Target: maximum zone-centre phonon frequency without LO shift of FeCo (CsCl type) equal to 291.15 cm⁻¹ ± 0.70 cm⁻¹, varying the biaxial strain in the (001) plane. Method: MEAM, run in LAMMPS 22 Jul 2025. The set of permitted settings is restricted to -2, -1, 0, +1 and +2 %.

A first calculation at 0 % returns 286.65 cm⁻¹. Too low. With one point the direction is undetermined, so the next run is at −2 %: 295.63 cm⁻¹. The linear estimate based on the last two runs is −1.0 %. At −1 %, the nearest setting available, the result is 291.59 cm⁻¹. The value at −1 %, 291.59 cm⁻¹, satisfies the target of 291.15 cm⁻¹.

Every run from the preceding description appears in the table below, in sequence.

| strain (%) | max. phonon at Γ, no LO shift (cm⁻¹) |
|---|---|
| 0 | 286.65 |
| −2 | 295.63 |
| −1 | 291.59 |